**Search of crystals that contain oxygen for a wanted volume per atom**

The question was which of 11 crystals that contain oxygen has a volume per atom of 22.8 Å³, within 0.9 Å³. The volume per atom was calculated with PBE in VASP, for one candidate at a time.

The mean atomic mass is already known for every candidate and is listed below:

| candidate | mean atomic mass (u) |
|---|---|
| BaZr2O5 (C2) | 50.0 |
| BeRe2O3 (P6/mmm) | 71.6 |
| Na2MgSb2O6 (R-3) | 37.3 |
| In2O3 (R-3c) | 55.5 |
| Ca4PO (Fd-3m) | 34.5 |
| Ta2SiO3 (P6/mmm) | 73.0 |
| SmInO (P6_3mc) | 93.7 |
| Ca2Al2O3 (P1) | 26.0 |
| BaHf3O2 (P6/mmm) | 117.5 |
| Sr3Ta2O (P6/mmm) | 106.8 |
| Al2O3 (Pbcn) | 20.4 |

Among crystals that contain oxygen, earlier results indicate that the volume per atom is mostly larger where the mean atomic mass is higher. This served as a guide in the search.

For Na2MgSb2O6, the first candidate, the volume per atom came out as 14.0 Å³. Too low, so the search moved to a higher mean atomic mass, choosing In2O3 at 55.5 u. It gave 13.3 Å³. Against the rule of thumb, In2O3 took the result further from the target. Evidently the mean atomic mass is not the only thing that matters, and the search went on. To bring the result up, Ta2SiO3 was taken next, as its mean atomic mass of 73.0 u is higher. It gave 17.6 Å³. A straight line through the last two results puts the target at a mean atomic mass of about 94.2 u. Of the candidates left, SmInO comes nearest (93.7 u), and it gave 23.2 Å³. The target of 22.8 Å³ is met within the tolerance, so this crystal is the one that was sought.